The question was what biaxial strain in the (110) plane brings the mean nearest-neighbour distance of InP (zinc blende) to 2.565 Å, give or take 0.002 Å. I searched for the answer with r2SCAN in the unnamed code. The settings available to me are -2, -1, 0, +1 and +2 %, and nothing in between.

I began with 0 %, which gave 2.558 Å.

The value so far was too low. Since stretching a crystal usually moves its atoms apart, I knew which side to go to, and the next run at +1 % gave 2.564 Å. This meets the target of 2.565 Å within the tolerance, and I ended the search after two runs.